For Ni2SiGe (Pmc2_1), which biaxial strain in the (001) plane gives a volume per atom of 13.12 Å³? A result within 0.03 Å³ counts. We find out with rev-vdW-DF2 in CP2K. The calculations can be done at -2.4, -1.2, 0, +1.2 and +2.4 %. No other settings are available.

First run: at 0 %, we get 12.97 Å³. With the value too low, we look to what we know: stretching a crystal usually gives it more volume. This points to +1.2 %, which gives 13.13 Å³.

Good, that is within the tolerance. No more runs are needed. For exactly 13.12 Å³, we would need about +1.12 %, by interpolation between the runs.